Finding a target density of states near the Fermi level in crystals that contain titanium

The task is to find, among 10 crystals that contain titanium, a crystal with a density of states near the Fermi level of 0.590 states/eV per atom, give or take 0.060 states/eV per atom. We compute the candidates one by one with WC in SIESTA.

Here is the mean nearest-neighbour distance of each candidate, taken from earlier calculations.

```json
[
  {"candidate": "Zr3TiN4", "structure": "P4/mmm", "mean nearest-neighbour distance (Å)": 2.19},
  {"candidate": "Ti2InC", "structure": "P6_3/mmc", "mean nearest-neighbour distance (Å)": 2.34},
  {"candidate": "TiCuS2", "structure": "P-3m1", "mean nearest-neighbour distance (Å)": 2.45},
  {"candidate": "TiVGe2", "structure": "Pmm2", "mean nearest-neighbour distance (Å)": 2.64},
  {"candidate": "Li3Ti", "structure": "Cu3Au type", "mean nearest-neighbour distance (Å)": 2.92},
  {"candidate": "Ti2Ni", "structure": "antifluorite", "mean nearest-neighbour distance (Å)": 2.50},
  {"candidate": "Sr2TiNbO6", "structure": "P4/mmm", "mean nearest-neighbour distance (Å)": 2.13},
  {"candidate": "La3TiO6", "structure": "P-62m", "mean nearest-neighbour distance (Å)": 2.13},
  {"candidate": "TiNbMoSi6", "structure": "P2", "mean nearest-neighbour distance (Å)": 2.54},
  {"candidate": "TiVMoSi6", "structure": "P2", "mean nearest-neighbour distance (Å)": 2.51}
]
```

We use a trend from earlier results for crystals that contain titanium: where the mean nearest-neighbour distance is larger, the density of states near the Fermi level is mostly higher.

The first candidate is Ti2Ni. Its density of states near the Fermi level comes out as 1.738 states/eV per atom. This is too high, so we pick a crystal with a smaller mean nearest-neighbour distance: Sr2TiNbO6, at 2.13 Å. It gives 0.208 states/eV per atom. A straight line through the last two results puts the target at a mean nearest-neighbour distance of about 2.22 Å. Of the remaining crystals, Zr3TiN4 comes nearest (2.19 Å). It gives 0.359 states/eV per atom. From the last two results, a straight line gives about 2.28 Å for the mean nearest-neighbour distance. We take Ti2InC (2.34 Å) and get 0.306 states/eV per atom. Ti2InC goes the wrong way, against the rule of thumb. The mean nearest-neighbour distance alone does not decide the result. Since the result is too low, the next candidate has a larger mean nearest-neighbour distance: TiCuS2, at 2.45 Å, giving 0.606 states/eV per atom. The result meets the target of 0.590 states/eV per atom, so this is our crystal.